I search for the strain along [1-100] under uniaxial stress at which the mean nearest-neighbour distance of GaAlAs2 (R3m) comes to 2.4744 Å, accepting a deviation of 0.0020 Å. Each run is a PBE calculation in GPAW 26.7.0. Runs are only possible at -3, -1.5, 0, +1.5 and +3 %.

My first calculation is at +1.5 %, and the result is 2.4898 Å.
The result is too high. I know that stretching a crystal usually moves its atoms apart, so the next setting is −1.5 %. It gives 2.4747 Å.
I am now within the tolerance of the target and stop after two runs.